## A search among crystals that contain silicon for a given minimum direct gap

Calculations with PBE in CP2K are made one candidate at a time to find which of 14 crystals that contain silicon has a minimum direct gap of 1.185 eV, within 0.200 eV. Previously calculated values of mean nearest-neighbour distance are as follows.

| candidate | mean nearest-neighbour distance (Å) |
|---|---|
| ZrSiGePbO8 (P2) | 1.905 |
| Si4Ge (R-3m) | 2.376 |
| SiGe2 (P3m1) | 2.436 |
| Ti3SiO8 (R-3) | 1.870 |
| Zn2SiGeN4 (Pc) | 1.848 |
| Si2CO6 (C222) | 1.492 |
| SnSiO4 (P6_3mc) | 1.672 |
| HfSi2GeO8 (P3) | 1.664 |
| SiSn2PbO8 (C2) | 1.915 |
| Si3TeO8 (C2) | 1.660 |
| TiSi2O6 (C222) | 1.650 |
| Si3Ge (P2_1/m) | 2.381 |
| ZrSiSnO6 (P2) | 1.778 |
| Hf3Si3N8 (R-3m) | 1.904 |

The choice of candidates follows a trend seen in earlier results for crystals that contain silicon, where a larger mean nearest-neighbour distance mostly goes with a smaller minimum direct gap.

The calculation for Si3Ge, chosen first, gives a minimum direct gap of 0.385 eV. With the result too low, the search turns to a smaller mean nearest-neighbour distance. Si4Ge, with 2.376 Å, gives 1.239 eV. This matches the target within the tolerance, so this crystal is the one sought.